At which biaxial strain in the (001) plane does the density of VRu (CsCl type) reach 9.254 g/cm³, within 0.010 g/cm³? Calculations with PBE in CP2K answer this. We can run at -2, -1, 0, +1 and +2 %. No other settings are possible.

First run: at -2 %, the value is 9.382 g/cm³.

The current value is too high. The next setting follows from physics, because stretching a crystal usually lowers its density. We choose -1 %. It yields 9.368 g/cm³.

The last change was in the right direction. It was too small, so 0 % comes next. It yields 9.319 g/cm³.

The last two runs, joined by a straight line, hit the target near +1.3 %. The closest available setting is +1 %, which gives 9.253 g/cm³.

The result lies within the tolerance. No further runs are needed.